A value of the strain along [010] under uniaxial stress is looked for at which the uniaxial stress of ZnHgS2 (Cm) lies within 0.2 GPa of 0.9 GPa. The calculations are done in SIESTA 5.4.2 with LDA. Runs are restricted to a fixed set of settings, namely -3, -1.5, +1.5 and +3 %.

First, the calculation is run at -1.5 %, giving -0.9 GPa.

So far the result is too low. It is known that more stretching needs more tensile stress. Accordingly, +1.5 % is tried next, and 0.8 GPa is obtained.

This meets the target: at +1.5 %, a value of 0.8 GPa is obtained.